This page records a search among 12 crystals that contain iron for a mean nearest-neighbour distance of 1.70 Å, within 0.04 Å. Each candidate is calculated in turn with PBE in VASP.

Known values of mean atomic mass for all candidates are given in the following table.

| candidate | structure | mean atomic mass (u) |
|---|---|---|
| MnFe3Pd2Pt2 | P4mm | 103 |
| FeMo6Se8 | R-3 | 84 |
| La2FeMoSi2 | P-4m2 | 81 |
| Fe5Co2Ni2Pd | P4/mmm | 62 |
| Li2Fe3TeO8 | P6_3mc | 31 |
| Fe3Pd3Pt2 | P-4m2 | 110 |
| LaFeBi2O6 | R3 | 71 |
| FeH4Cl2O2 | C2/m | 18 |
| CrGa2Fe | P4/mmm | 62 |
| MnFeNi5Pt | Amm2 | 75 |
| Fe3RuSn4 | R3 | 93 |
| FeNiSi2O6 | R-3 | 27 |

Earlier results for crystals that contain iron show that those with a higher mean atomic mass mostly have a larger mean nearest-neighbour distance. This was used to guide the choice of candidates.

For FeH4Cl2O2, the first candidate, a mean nearest-neighbour distance of 1.38 Å is calculated.

With the result below the target, FeNiSi2O6 is calculated next, as its mean atomic mass of 27 u is higher. This yields 1.70 Å.

This crystal matches the target of 1.70 Å within the tolerance and is taken as the result of the search.